## On the share of S replaced by Br required for a prescribed distance to the site's neighbours of ZnS (zinc blende)

At which share of S replaced by Br does the distance to the site's neighbours of ZnS (zinc blende) come to 2.713 Å, within 0.030 Å? This is determined from PBEsol calculations carried out in GPAW 26.7.0. The available runs are restricted to 0, 6.25, 12.5 and 25 %, and no intermediate settings can be computed.

At 25 %, the first calculation yields 2.882 Å. The search began at an extreme of the available settings. The value obtained there was too high, which leaves only settings on one side. Of these, 12.5 % is taken next and gives 2.733 Å. The target, 2.713 Å, is thus reached within the tolerance after two runs.